Finding a crystal with a target density among crystals that contain antimony

We search among 15 crystals that contain antimony for a crystal with a density of 4.6 g/cm³, within 0.2 g/cm³. We calculate the density for one candidate at a time with PBEsol in VASP 6.6.1. The following table gives the known mean atomic mass of each candidate.

```
candidate      structure  mean atomic mass (u)
InNi2Sb           Pmn2_1                 88.49
Al6SbAs2P3            C2                 43.87
Mg4In8SbAs3           Cm                 85.14
CaZn2BiSb           Pmmm                100.32
GaIn4Sb3P2          Imm2                 95.62
Al4In2SbAs3P2         Cm                 62.17
Hg2GeSnSb3P           P1                123.60
BiSbTe2Se             C2                132.98
Al3Ga2Sb4P           R3m                 73.84
Al3GaSb4           I-42m                 79.71
Sn2Sb2Se5             Cm                 97.31
Lu2Pt2BiSb           R3m                178.47
CdSb4             P2_1/c                119.89
Sr3SbCl3           Pm-3m                 70.14
Ga4InSb2As3           Cm                 86.20
```

Earlier results for crystals that contain antimony show that those with a higher mean atomic mass mostly have a higher density, and this guides the choice of candidates. Our first calculation, for Sn2Sb2Se5, gives 5.9 g/cm³. To bring the value down, we move to Al3GaSb4, which has a lower mean atomic mass (79.71 u). Its result is 4.5 g/cm³. This makes it the crystal sought, and the search stops here.